Which biaxial strain in the (0001) plane brings the band gap of ZnS (P6_3mc) to 2.12 eV, within 0.01 eV? The answer is sought with TPSS in Quantum ESPRESSO 7.5. All structures were taken after a relaxation with r2SCAN. Calculations are available only at the following settings: -1.2, 0, +1.2 and +2.4 %.

The first run, at 0 %, gives 2.37 eV.
This is too high, and one run does not show which way to go. A second run at +1.2 % gives 2.25 eV.
The last two runs, joined by a straight line, point to about +2.5 %. The run at +2.4 %, the nearest setting, gives 2.12 eV.
The result is close enough to the target of 2.12 eV, and the search stops here.